### Ga3InAs4 (P-43m): the biaxial strain in the (001) plane that gives a chosen mean nearest-neighbour distance

Goal: the biaxial strain in the (001) plane at which the mean nearest-neighbour distance of Ga3InAs4 (P-43m) reaches 2.4592 Å, within 0.0020 Å. Calculations use PET-OMAD-S+D3(BJ) in UPET 0.3.1. Calculations can be done for -2.4, -1.2, 0, +1.2 and +2.4 % and for no other settings.

At +1.2 %, the first calculation gives 2.4670 Å. Current value: too high. Since stretching a crystal usually moves its atoms apart, the search moves toward -1.2 %. The run at -1.2 % gives 2.4497 Å. A straight line through the last two runs reaches the target at about +0.1 %. The nearest available setting is 0 %. It gives 2.4590 Å. This is close enough. The search is complete after three runs.